For Si3N4 (P6_3/m), the biaxial strain in the (10-10) plane is sought at which the band gap equals 6.25 eV within a tolerance of 0.01 eV. The calculations are done with PBE0@PBE in GPAW 26.7.0. Before these calculations, the structures were relaxed with PBEsol. Only the settings -0.5, 0, +0.5 and +1 % are available for the runs.

A first run is made at 0 %. It gives 6.45 eV. As the value exceeds the target and one point gives no direction, a second calculation is carried out at +0.5 %. It yields 6.35 eV. Taking the last two runs and assuming a straight line, the target is expected near +1.00 %. The nearest possible setting is +1 %, and it gives 6.25 eV. This lies within the tolerance of the target value, and no further runs are needed.